Using PBE in VASP, we look for the share of As replaced by P at which AlGa4Sb2As3 (Cm) has a lattice parameter b of 4.13 Å, give or take 0.01 Å. We can only run the calculation at 0, 33.3, 66.7 and 100 %.

The starting point is 33.3 %, with a result of 4.16 Å. We are above the target but do not yet know which way to go, so we also run at 0 %. That gives 4.20 Å. From a straight line through the two latest points, the target should lie near 58 %. At 66.7 %, the nearest available setting, we get 4.13 Å. This is close enough to the target of 4.13 Å, and the search ends after three runs.